## Computational screening of crystals of space group P6_3/mmc by mean nearest-neighbour distance

Which of 11 crystals of space group P6_3/mmc has a mean nearest-neighbour distance of 3.6906 Å, within 0.0300 Å? We calculate mean nearest-neighbour distance for one candidate at a time, at the PBE level with VASP. Below, the candidates are listed with their known mean atomic mass.

```
candidate  mean atomic mass (u)
HfNi2Sb                     104
RbVBr3                       75
LaInGe                      109
BaSnS3                       70
Ti2InN                       56
Cs2Se                       115
TiGe                         60
GaAgO2                       52
BaZrO3                       55
CdPd2                       108
YCuO2                        46
```

Within crystals of space group P6_3/mmc, previous results link a higher mean atomic mass mostly to a larger mean nearest-neighbour distance. The next candidate is chosen with this in mind.

Starting with Ti2InN yields 2.3255 Å. Since the value is too low, Cs2Se is tried next, having a higher mean atomic mass of 115 u. It yields 3.6922 Å. This crystal is the one sought, and the search ends after two runs.